Which of 16 crystals of three elements has a shear modulus of 32 GPa, within 1 GPa? The shear modulus is calculated with PBE+D3(BJ) in VASP 6.6.1, one candidate at a time.

Earlier calculations give the volume per atom of each candidate, as listed in the table below.

```
candidate	structure	volume per atom (Å³)
BiBrO	P4/nmm	20.9
PtSn2S6	P-3m1	20.8
MgZnCl4	P2/m	21.6
GaIn3Te4	Pm	33.7
MgCd2Cl6	P-31m	24.0
ZnSnS3	P3m1	22.2
AlIO	Pmmn	19.0
MoAsBr	R3m	19.7
BiClO	P4/nmm	18.6
ZrSnTe	P4/nmm	23.7
LiHO	R3m	7.4
ZrTiS6	Pm	19.1
Bi4Se3S3	P2/m	26.9
BeBrCl	Ima2	24.4
LaYI6	R3	43.6
ZrHfCl8	P2	27.4
```

Among crystals of three elements, a larger volume per atom mostly goes with a lower shear modulus, according to earlier results. We use this to choose the next candidate. We begin with ZrHfCl8. Its shear modulus comes out as 6 GPa. To bring the value up, we pick a crystal whose volume per atom is smaller: BiClO, at 18.6 Å³. The result is 32 GPa. No further crystals need to be checked, since this one is within the tolerance of the target.